We searched for the strain along [0001] under uniaxial stress that brought the density of Co3Si (P6_3/mmc) to 8.259 g/cm³, within 0.007 g/cm³, using r2SCAN calculations performed with VASP. The grid of settings comprised 0, +1, +2 and +3 % only.

A first calculation was made at 0 % and gave 8.399 g/cm³. Because stretching a crystal usually lowers its density, and the result up to that point was too high, +1 % was chosen next. It gave 8.353 g/cm³. According to a linear estimate based on the last two runs, the target lay at about +3.0 %. The next run was therefore made at +3 %, giving 8.258 g/cm³. This agreed with the target of 8.259 g/cm³ within the tolerance, and no more runs were needed after three runs.